Which biaxial strain in the (001) plane gives Sn (diamond) a strain normal to the plane of -1.35 %, to a tolerance of 0.20 %? Runs with GFN1-xTB in tblite settle the question. The settings open to calculation are restricted to -1.5, -0.75, +0.75 and +1.5 %.

A first run at -0.75 % gives 1.02 %.
Given that a crystal that is stretched in a plane usually gets thinner across it, a value that is too high points towards +0.75 %. The run at that setting gives -1.00 %.
Since the last step helped but fell short, the setting is taken further, to +1.5 %, where the result is -2.00 %.
The target of -1.35 % lies between the results for +0.75 % and +1.5 %, which are neighbouring settings, but neither falls within the tolerance. The closer of the two is +0.75 %, at -1.00 %. A linear interpolation between them reaches the target at about +1.01 %.